**Finding the pressure that gives Y3CF5 (P-62m) a chosen volume per atom**

We want to know at which pressure the volume per atom of Y3CF5 (P-62m) reaches 13.37 Å³, within 0.05 Å³. We answer this with PBEsol calculations in SIESTA. Runs are available at 0, 2, 4 and 6 GPa and at no other settings.

A first calculation at 0 GPa returns 14.12 Å³. The value obtained so far is too high. Since pressure lowers the volume per atom, the next run uses 4 GPa, which gives 13.36 Å³. That is within the tolerance, and the search stops here, after two runs in total.